**Search over biaxial strain in the (10-10) plane for a target minimum direct gap of InBO3 (R-3c)**

Target: a minimum direct gap of 4.26 eV (tolerance 0.02 eV) for InBO3 (R-3c), to be reached by adjusting the biaxial strain in the (10-10) plane. Method r2SCAN, code VASP 6.6.1. The available settings are -4.5, -3, -1.5 and 0 %, and runs at any other setting are not possible.

The search begins at 0 %, which gives 4.02 eV. Because the first run sat at the edge of the range and its value was too low, the search can only move in one direction. -3 % is next and yields 4.26 eV. This is within the tolerance, and the search ends after two runs.